The search covers 10 crystals that contain arsenic. The goal is a band gap of 0.532 eV within 0.060 eV, calculated for each candidate in turn with PW91 in Quantum ESPRESSO 7.5.

For each candidate you already know the mean atomic mass, as listed here.

```
candidate     structure  mean atomic mass (u)
TaAs              P-62m                127.94
YAs           rock salt                 81.91
AlAs           wurtzite                 50.95
Mg2CdAsP           Pmm2                 53.38
MgSiAs2           I-42d                 50.56
In2AsN            P-4m2                 79.64
Al3AsP2            P3m1                 36.30
CsSr2AsCl2        P-6m2                 75.66
AlInAsP            Pmm2                 61.92
BAs         zinc blende                 42.87
```

Past results for crystals that contain arsenic guide the search. In these crystals a higher mean atomic mass mostly means a smaller band gap.

The first candidate is AlInAsP, and its band gap comes out as 0.882 eV. That is too high, so the next candidate has a higher mean atomic mass: In2AsN, with 79.64 u. It gives 0.000 eV. The last two points suggest, on a straight line, a mean atomic mass of roughly 68.95 u. Among the remaining crystals CsSr2AsCl2 is closest, at 75.66 u. Its result is 0.552 eV. The value is close enough to 0.532 eV, so this crystal is the answer.